## Determination of the biaxial strain in the (10-10) plane required for a given strain normal to the plane of Pr2O3 (P-3m1)

For Pr2O3 (P-3m1), the biaxial strain in the (10-10) plane is sought at which the strain normal to the plane equals 1.120 % within a tolerance of 0.300 %. The calculations use PBE in VASP 6.6.1. At settings other than -2, -1, +1 and +2 %, no runs could be done.

The search begins at +1 %, where the result is -1.115 %. The current result is too low, and a crystal that is stretched in a plane usually gets thinner across it. This fixes the side on which the next setting is chosen. At -1 % the calculation gives 1.164 %.

The result therefore agrees with the target of 1.120 % within the tolerance, and no further run is needed. By interpolation between the runs, the setting that gives exactly 1.120 % is about -0.96 %.